The aim is to find, among 11 crystals that contain zirconium, a crystal whose effective electron mass equals 0.38 mₑ to within 0.03 mₑ. Candidates are evaluated successively by PBE calculations with the unnamed code. For each candidate, the band gap has been determined in earlier calculations. These values are collected below.

| candidate | structure | band gap (eV) |
|---|---|---|
| Zr4SeS7 | R3m | 0.39 |
| BaSr2Zr3O9 | P-3m1 | 3.27 |
| ZrSnPb2O6 | P4/mmm | 2.24 |
| Zr2Sn3O10 | Cmmm | 2.24 |
| ZrSi3O8 | P2/m | 1.33 |
| Sr3Zr2SnO9 | Cmmm | 3.75 |
| ZrGeO4 | Cmmm | 1.32 |
| KZr2BiO6 | C2/m | 3.02 |
| Zr3Sn3N8 | Imm2 | 0.90 |
| ZrGa2WO8 | Amm2 | 3.25 |
| ZrPtSn | half-Heusler | 0.97 |

Among crystals that contain zirconium, previous calculations indicate that a larger band gap generally accompanies a larger effective electron mass, and the selection is made accordingly.

Calculation of the effective electron mass of ZrGa2WO8, the first candidate, gives 0.96 mₑ.

With the result too high, ZrSi3O8 is selected for its smaller band gap (1.33 eV). Its calculated value is 0.83 mₑ.

The value lies above the target. The next candidate, Zr4SeS7, has a smaller band gap of 0.39 eV and gives 0.29 mₑ.

The linear estimate based on the preceding two results gives a band gap of roughly 0.55 eV. We therefore calculate Zr3Sn3N8 (0.90 eV), the closest remaining candidate, and obtain 0.22 mₑ.

For Zr3Sn3N8, the value departed from the target against expectation, so the band gap alone does not determine the outcome. The search proceeds nonetheless. With the result too low, ZrGeO4 is selected for its larger band gap (1.32 eV). Its calculated value is 0.36 mₑ.

With this result, the desired crystal has been found after five runs in total.